### Selecting from crystals that contain strontium by density

Find which of 16 crystals that contain strontium has a density within 0.1 g/cm³ of 5.5 g/cm³. Each candidate is calculated in turn, using PBE+U in SIESTA. The mean atomic mass, already known for each candidate, is listed below.

| candidate | mean atomic mass (u) |
|---|---|
| Sr3Ti2SnO9 (P4/mmm) | 41.42 |
| Sr2HfTiO6 (Fm-3m) | 49.76 |
| BaSrVSnO6 (P3m1) | 49.06 |
| SrHfO3 (cubic perovskite) | 62.82 |
| SrCaTi2O6 (Fm-3m) | 31.94 |
| SrTi2SnO6 (P4mm) | 39.81 |
| Sr3ZrTi2O9 (P4/mmm) | 39.59 |
| SrTi2PbO6 (Pmm2) | 48.65 |
| SrCaTi2O6 (P4/mmm) | 31.94 |
| SrTiO3 (cubic perovskite) | 36.70 |
| SrCaTi2O6 (Imm2) | 31.94 |
| Sr2TiSnO6 (I4/m) | 43.78 |
| Sr2CuBrO2 (R-3m) | 58.45 |
| BaSrTiSnO6 (I-4) | 48.75 |
| Sr3Ti2PbO9 (P4/mmm) | 47.32 |
| Sr2HfTiO6 (I4/m) | 49.76 |

Earlier results suggest that, for crystals that contain strontium, a higher mean atomic mass usually comes with a higher density, so we choose accordingly.

Candidate 1 is SrCaTi2O6 (Imm2), with a density of 4.4 g/cm³. The value is too low. Moving to a higher mean atomic mass, Sr2TiSnO6 (43.78 u) gives 5.5 g/cm³. This crystal therefore meets the requirement, which ends the search.